## Setting the lattice parameter a of Ga2SbCl (P-6m2): a search over pressure

Search over pressure for Ga2SbCl (P-6m2). Goal: lattice parameter a 3.6204 Å ± 0.0070 Å. Each run uses rev-vdW-DF2 in VASP. The available settings are limited to 0, 0.5, 1 and 2 GPa.

First run, at 0 GPa: 3.6567 Å. Pressure usually shortens the lattice parameters. With the value too high, the next run uses 1 GPa and gives 3.5888 Å. The last two runs, joined by a straight line, put the target near 0.53 GPa. The run at 0.5 GPa, the closest setting available, gives 3.6223 Å. This is within tolerance. The search ends.